Which of 14 crystals of space group P-3m1 has an elastic constant C44 of 104 GPa, within 3 GPa? The elastic constant C44 is calculated for one candidate at a time with SevenNet-0 in SevenNet 0.13.0. The table lists the mean nearest-neighbour distance of every candidate, taken from earlier calculations.

| candidate | mean nearest-neighbour distance (Å) |
|---|---|
| Cs2LiFeF6 | 2.2255 |
| Mg3P2 | 2.5876 |
| Mg3SeO2 | 2.2988 |
| Zr2GeO6 | 2.0927 |
| HfTaC2 | 2.2934 |
| Ce2GdO3 | 2.4674 |
| Sc3C2Cl | 2.3400 |
| Ti4Fe2CN | 2.2218 |
| Ca2PbBr6 | 3.0947 |
| NbCr2C3 | 2.0907 |
| Co2NiSn6 | 2.6769 |
| La2YScO6 | 2.3024 |
| Fe8Ni3Cu | 2.5158 |
| LaSc2TiO6 | 2.1053 |

The choice follows a trend seen in earlier results for crystals of space group P-3m1: where the mean nearest-neighbour distance is larger, the elastic constant C44 is mostly lower. Run 1 is Ti4Fe2CN. Its elastic constant C44 is 65 GPa. Since the value is below the target, a candidate with a smaller mean nearest-neighbour distance follows: NbCr2C3, at 2.0907 Å. Result: 103 GPa. This crystal meets the criterion, so no further candidates are checked.